## BaCu2O2 (I4_1/amd): setting the density by biaxial strain in the (110) plane

For BaCu2O2 (I4_1/amd), the question is which biaxial strain in the (110) plane gives a density of 5.920 g/cm³, to within 0.010 g/cm³. It is answered with r2SCAN calculations in VASP. Only the following settings can be calculated: -3, -1.5, 0, +1.5 and +3 %.

First run: 5.970 g/cm³ at 0 %.

Because stretching a crystal usually lowers its density, a value that is too high points towards +3 %. That setting yields 5.852 g/cm³.

A linear estimate from the last two runs puts the target near +1.3 %. The closest setting available, +1.5 %, gives 5.914 g/cm³.

That is close enough to 5.920 g/cm³, and the search finishes here.